Which strain along [001] under uniaxial stress brings the volume per atom of Sn (diamond) to 35.266 Å³? We accept results within 0.020 Å³. Each run is done with GPAW at the r2SCAN level. Runs can be done at -0.8, 0, +0.8 and +1.6 % and nowhere else. Any answer has to come from one of these settings.

We start at -0.8 %. The result is 35.069 Å³.

So far the result is too low. From physics, stretching a crystal usually gives it more volume. The next setting is chosen on the side this points to. +0.8 % gives 35.274 Å³. That is close enough to 35.266 Å³. We stop after two runs.